## Picking a candidate from crystals that contain oxygen with a given density

We have 11 crystals that contain oxygen and want the one whose density is 6.039 g/cm³, give or take 0.100 g/cm³. Each candidate is calculated separately with MACE-MPA-0+D3(BJ) in MACE. Here are the candidates with their mean atomic mass, which is known beforehand.

| candidate | structure | mean atomic mass (u) |
|---|---|---|
| MgZnCdO3 | Cmc2_1 | 42 |
| ScAlIn2O6 | P-6m2 | 40 |
| SrTiO3 | cubic perovskite | 37 |
| NaAgO | P4/mmm | 49 |
| Bi4BrCl3O4 | Amm2 | 91 |
| Ba6Na2BiSbO12 | R-3 | 63 |
| YScTaNbO8 | P2 | 45 |
| BaHfTiSnO6 | F-43m | 58 |
| Hf2TiSnPb4O12 | I4mm | 77 |
| Sr2HfTiO6 | I4/m | 50 |
| CaZrO3 | Cmcm | 36 |

What helps in picking candidates is that, for crystals that contain oxygen, earlier results mostly pair a higher mean atomic mass with a higher density.

1. The first candidate is ScAlIn2O6, and its density comes out at 5.478 g/cm³.
2. The result is below the target, so I moved to a crystal with a higher mean atomic mass, namely YScTaNbO8 (45 u). That gives 6.018 g/cm³.

So this crystal is the one, found after two runs.